# Screening crystals that contain gallium for a set effective hole mass

We have 9 crystals that contain gallium and want one with an effective hole mass of 0.384 mₑ, give or take 0.090 mₑ. Each candidate gets its own vdW-DF2 calculation in SIESTA 5.4.2. We take the structures as relaxed with PBE and do not relax them again.

From earlier calculations, the band gap of each candidate is known. The values are as follows.

| candidate | band gap (eV) |
|---|---|
| Ga2InB3N6 (P3m1) | 0.744 |
| AlGaIn2N4 (Cm) | 0.880 |
| GaIn2BiO6 (R3) | 2.004 |
| YGa2InN4 (Cm) | 0.528 |
| Sc5GaN6 (C2/m) | 0.410 |
| LaGa2BiO6 (P-3m1) | 2.249 |
| AlGaIn2O6 (R3) | 1.994 |
| Ga5As2P3 (R3m) | 0.681 |
| AlGaIn2P4 (R3m) | 0.794 |

For crystals that contain gallium, earlier results link the two properties: where the band gap is larger, the effective hole mass is mostly larger too. That pattern steers the search.

GaIn2BiO6 goes first, with an effective hole mass of 2.844 mₑ.

To bring the value down, we try YGa2InN4, with a band gap of 0.528 eV, which is smaller. It returns 0.605 mₑ.

That is too high, so we pick a crystal with a smaller band gap: Sc5GaN6, with 0.410 eV. It gives 0.365 mₑ.

This crystal fits the target, and the search finishes after three runs.